The question here is which of 10 crystals that contain oxygen has a density of 5.73 g/cm³, to within 0.10 g/cm³. I calculated the density of the candidates one after another with PET-OMAD-S, using UPET 0.3.1.

The candidates and their known mean atomic masses are shown in the table below.

```
candidate     structure  mean atomic mass (u)
Li2VO2F            C2/m                 19.30
VBi2PO8             I-4                 52.32
Zr3Ti2Pb5O15         Cm                 65.82
CsO            P6_3/mmc                 74.45
SnO2               Pa-3                 50.24
WO3                Imma                 57.96
WMoO6              Pmma                 46.97
Li2TaVO6             R3                 34.18
Si2P2O           Cmc2_1                 26.82
TaVO5            P2_1/m                 44.56
```

For crystals that contain oxygen, previous results indicate that the density is mostly higher when the mean atomic mass is higher. This guided my selection.

I began with Si2P2O and found a density of 2.45 g/cm³. That is too low. Moving to a higher mean atomic mass, I calculated WO3, whose mean atomic mass is 57.96 u, and found 7.09 g/cm³. A straight line through the last two results puts the target at a mean atomic mass of about 48.83 u. Of the remaining candidates, SnO2 comes closest, at 50.24 u, and it gave 7.50 g/cm³. The result for SnO2 moved away from the target, contrary to the rule of thumb, so the mean atomic mass is evidently not all that matters. I continued the search nonetheless. Since the result is above the target, the next candidate was Li2TaVO6, with a lower mean atomic mass of 34.18 u. This gave 5.74 g/cm³. The crystal thus meets the criterion, and the search was complete after four runs.